Search for CaMnF4 (I4/mcm): at what biaxial strain in the (001) plane is the density equal to 3.66 g/cm³, within 0.01 g/cm³? Each run is a PBE calculation in the unnamed code. Runs are available only at -2.4, -1.2, 0, +1.2 and +2.4 %.

The search starts at 0 %. The result is 3.53 g/cm³.

Current value: too low. It is known that stretching a crystal usually lowers its density. That points to -2.4 %, which gives 3.66 g/cm³.

This meets the target of 3.66 g/cm³. No further runs.